Finding the strain along [001] under uniaxial stress that gives a target transverse strain for BaTiSnPbO6 (F-43m)

Calculations with PBE in Quantum ESPRESSO 7.5 were used to find the strain along [001] under uniaxial stress at which the transverse strain of BaTiSnPbO6 (F-43m) is −0.45 %, within 0.06 %. The setting can only take the values -2.4, -1.2, +1.2 and +2.4 %.

A first run at +1.2 % yields −0.33 %.

The last value is too high, and a crystal that is stretched in one direction usually shrinks across it. The next setting is therefore +2.4 %, with a result of −0.65 %.

No setting hits the target. +1.2 % and +2.4 % are neighbours and bracket −0.45 %, but neither result is within the tolerance. The closest is +1.2 %, at −0.33 %. Linear interpolation between the two puts the target at about +1.6 %.